This search goes through 8 crystals of space group R-3m that contain platinum looking for a maximum atomic spin moment of 0.8 μB within 0.1 μB. The maximum atomic spin moment of each candidate comes from a separate PBEsol calculation in SIESTA 5.4.2. From earlier calculations, the density of states near the Fermi level of every candidate is already known:

\begin{tabular}{lr}
\hline
candidate & DOS within 0.2 eV of the Fermi level (states/eV per atom) \\
\hline
FePt3 & 0.99 \\
CoPt & 1.03 \\
CoCu4Pt & 1.13 \\
FeCo2Pt4 & 0.97 \\
NiPt & 1.49 \\
FePt & 0.77 \\
Ni3Pt & 1.60 \\
MnGa2Pt4Re & 0.79 \\
\hline
\end{tabular}

In earlier results for crystals of space group R-3m that contain platinum, the maximum atomic spin moment was mostly smaller where the density of states near the Fermi level was higher. We use that to pick the next candidate.

For CoCu4Pt, the first candidate, we get 1.5 μB. That is too high, so we move to a crystal with a higher density of states near the Fermi level: NiPt, at 1.49 states/eV per atom. It gives 0.8 μB. Since the value is within the tolerance, this is the crystal the search was meant to find.